**Mean nearest-neighbour distance of CdCu2SnO4 (C2/m) as a function of biaxial strain in the (001) plane**

Question: at which biaxial strain in the (001) plane does the mean nearest-neighbour distance of CdCu2SnO4 (C2/m) reach 1.891 Å, within 0.002 Å? We answer this with PBEsol+U calculations in VASP. Only the settings -2, -1, 0, +1 and +2 % are available for runs.

We start at 0 %. The result is 1.900 Å. So far the result is too high. From physics, stretching a crystal usually moves its atoms apart. The next setting is chosen on the side this points to. -1 % gives 1.892 Å. This matches 1.891 Å within the tolerance. No further runs are needed.